At which biaxial strain in the (0001) plane does Ta2NbV3N6 (P-6) attain a density of 9.004 g/cm³, within a tolerance of 0.020 g/cm³? Calculations with PBEsol in VASP 6.6.1 are used to answer this. Runs can be carried out at 0, +1, +2 and +3 % only.

The first run, at 0 %, gives 9.279 g/cm³. The present value is too high. As stretching a crystal usually lowers its density, the appropriate next setting is +1 %. The calculation at this setting gives 9.138 g/cm³. Fitting a straight line to the two most recent runs gives an estimate of about +2.0 %. The nearest setting that can be used is +2 %, where the result is 8.997 g/cm³. The result matches the target within the tolerance, and the workflow stops after three runs.

The runs described above are listed below in the order in which they were performed.

```
strain (%)  density (g/cm³)
0                     9.279
1                     9.138
2                     8.997
```